## How the biaxial strain in the (010) plane controls the volume per atom of WMo (Cmmm)

We seek the biaxial strain in the (010) plane at which WMo (Cmmm) has a volume per atom of 15.817 Å³. A deviation of 0.030 Å³ is accepted. The volume per atom is calculated with PW91, using GPAW. The choice of setting is limited. A run can be made at -1.5, -0.75, 0, +0.75 and +1.5 % only.

We begin at +0.75 %. The result is 16.092 Å³. So far the result is too high. It is known that stretching a crystal usually gives it more volume. The search therefore moves to -0.75 %. The value there is 15.829 Å³. This lies within the tolerance of the target, so the search ends.